# Selecting from aluminium vacancies by defect formation energy

Which of 15 aluminium vacancies has a defect formation energy of 11.61 eV within 0.40 eV? Defect formation energy is calculated one candidate at a time with SevenNet-0+D3(BJ) in SevenNet. From previous calculations, the candidates have the following outward shifts of the neighbours:

| candidate | crystal structure | defect | mean outward shift of neighbours (Å) |
|---|---|---|---|
| Al8Te4SeS3 | – | Al vacancy (site 3 of 4), sheet, cell of 31 atoms | -0.386 |
| Al2GaSb3 | P3m1 | Al vacancy (site 1 of 2), cell of 23 atoms | -0.280 |
| Al5InAs6 | P3m1 | Al vacancy (site 3 of 5), cell of 47 atoms | -0.260 |
| Al4C3 | R-3m | Al vacancy (1-fold site), cell of 48 atoms | 0.153 |
| Al3NO3 | R-3m | Al vacancy (next to 1 N and 3 O), cell of 27 atoms | 0.117 |
| Al2SbP | R3m | Al vacancy (next to 1 P and 3 Sb), cell of 27 atoms | -0.333 |
| Al2In3P5 | Imm2 | Al vacancy, cell of 29 atoms | -0.288 |
| K2NaAlF6 | Fm-3m | Al vacancy, cell of 39 atoms | 0.008 |
| AlInO3 | R32 | Al vacancy, cell of 39 atoms | 0.235 |
| AlGaCu2O4 | C2/m | Al vacancy, +2.4% biaxial strain in the (10-10) plane, cell of 31 atoms | 0.159 |
| YScAl2In2N6 | P3m1 | Al vacancy (site 2 of 2), cell of 35 atoms | 0.171 |
| Al5Ga3Sb4P4 | R3m | Al vacancy (site 3 of 5), cell of 47 atoms | -0.464 |
| Al5GaAs3P3 | P3m1 | Al vacancy (site 2 of 5), cell of 47 atoms | -0.279 |
| Al6P5N | P31m | Al vacancy (site 1 of 3), cell of 35 atoms | 0.323 |
| AlGaO3 | R32 | Al vacancy, cell of 39 atoms | 0.160 |

For aluminium vacancies, earlier results link a larger outward shift of the neighbours mostly to a higher defect formation energy. The choice of candidates follows this.

First candidate: the Al vacancy in Al3NO3, 9.82 eV. Below the target, so a larger outward shift of the neighbours is tried next. The Al vacancy in AlInO3, at 0.235 Å, gives 11.35 eV. Match found after two runs: this crystal meets 11.61 eV within tolerance.